One by one, 10 point defects in crystals that contain lead are calculated with PET-OMat-S+D3(BJ) in UPET, with the goal of finding a defect formation energy of 11.82 eV within 0.20 eV. Each candidate's maximum shift of a host atom is known from earlier calculations. These values are shown below.

```
candidate   crystal structure                                               defect  max. shift of a host atom (Å)
CdPbI4                   R-3m           I vacancy (next to 3 Cd), cell of 23 atoms                            0.3
PbF4                   I4/mmm                         Pb vacancy, cell of 24 atoms                            1.7
SnPb2I4Br2               P3m1  Pb vacancy (next to 3 Br and 3 I), cell of 35 atoms                            0.3
Au2Pb             cubic Laves                         Pb vacancy, cell of 23 atoms                            0.2
Si4PbC5                   I-4                    Si interstitial, cell of 31 atoms                            1.0
NbAlPb2O6                Pmm2                  Nb-on-Pb antisite, cell of 30 atoms                            0.5
Si3PbC4                  Pmm2                         Pb vacancy, cell of 31 atoms                            0.8
Li2MgPb              P6_3/mmc                  Li-on-Pb antisite, cell of 24 atoms                            0.1
Pb2I3Cl                  P3m1                     H interstitial, cell of 37 atoms                            0.2
SnPb2I6                 P-3m1                    Cu interstitial, cell of 37 atoms                            0.1
```

Earlier results give a useful pointer here: among point defects in crystals that contain lead, those with a larger maximum shift of a host atom tend, in most cases, to have a higher defect formation energy as well. For the Pb vacancy in SnPb2I4Br2, the first candidate, the calculated defect formation energy is 3.45 eV. As the value is too low, the next candidate should have a larger maximum shift of a host atom. For the Pb vacancy in PbF4, with 1.7 Å, the calculation gives 11.94 eV. This crystal is therefore the one being looked for, and the search stops.